Calculations with CHGNet 0.3.0 in the chgnet package serve to find the strain along [001] under uniaxial stress that brings the uniaxial stress of Zr3CN2 (Immm) to 1.88 GPa, to within 0.40 GPa. Calculations are available only at -2, -1, +1 and +2 %, so the answer must be chosen from these settings.

A first calculation at -2 % yields -3.77 GPa. The value so far is too low. Since more stretching needs more tensile stress, the next run uses -1 %, which gives -1.79 GPa.

A linear estimate from the last two results puts the target at about +0.9 %, so the run is made at +1 %, the closest setting available, and gives 1.89 GPa. This meets the target of 1.88 GPa within the tolerance, and no further runs are needed.

A complete list of the runs, in the order they were made, appears in the table below.

```
strain (%)	uniaxial stress (GPa)
-2	-3.77
-1	-1.79
1	1.89
```